This entry documents a search for the biaxial strain in the (001) plane at which Ni3Cu2AuSn2 (Pm) attains a mean nearest-neighbour distance of 2.56 Å (tolerance 0.01 Å), using PET-OMat-S in UPET. The search is restricted to the computed settings, namely -2.4, -1.2, 0, +1.2 and +2.4 %.

The first run, at 0 %, gives 2.60 Å.

As stretching a crystal usually moves its atoms apart, and the value obtained so far was too high, the search continued with −1.2 %. The result was 2.58 Å.

From the last two points, a linear estimate puts the target at roughly −2.4 %. The nearest setting is −2.4 %, where the result is 2.56 Å.

As the result falls within the tolerance, the search is complete.